We set out to find which shear strain between [100] and [010] gives Ni3PtSi4 (Pm) a mean nearest-neighbour distance of 2.308 Å, within 0.001 Å, by calculating with SevenNet-l3i5 in SevenNet. Any answer has to come from a short list, since runs are available at 0, +1.12, +2.25 and +3.38 % and nowhere in between.

We begin at 0 %, which yields 2.311 Å.

The search began at an extreme setting, and the result came out too high. That leaves settings on one side only. Trying +1.12 % next gives 2.308 Å.

That settles it: +1.12 % gives 2.308 Å, close enough to 2.308 Å, after two runs.